At which strain along [100] under uniaxial stress does the volume per atom of LaPd2Ge2 (I4/mmm) come to 19.73 Å³? We accept results within 0.01 Å³. The calculations use r2SCAN in GPAW. Only the following settings are possible for the runs: 0, +1, +2 and +3 %.

At 0 %, the first run gives 19.49 Å³. The value so far is too low. We know that stretching a crystal usually gives it more volume. So the next run used +1 %. It gave 19.57 Å³. From the last two runs, a straight line puts the target near +3.0 %. We use +3 %, which is nearest. This gives 19.73 Å³. This is within the tolerance of the target, so the search ends.

All the runs described above are listed here in order.

```
strain (%)  volume per atom (Å³)
0                          19.49
1                          19.57
3                          19.73
```